Calculations with PBEsol in ABINIT are used to determine the strain along [0001] under uniaxial stress at which the minimum direct gap of SiO2 (P3_121) equals 6.073 eV, within a tolerance of 0.004 eV. Runs are available at -2, -1, 0, +1 and +2 % and at no other settings.

At 0 %, the calculation yields 6.050 eV.

The value is below the target, and one run alone does not indicate the direction of change. A second run at -2 % gives 6.081 eV.

The runs at -2 % and 0 % fall on either side of the target, so we continue at -1 % and obtain 6.070 eV.

Since this is within the tolerance, the search is complete.

An interpolation between the runs places the exact value of 6.073 eV at about -1.27 %.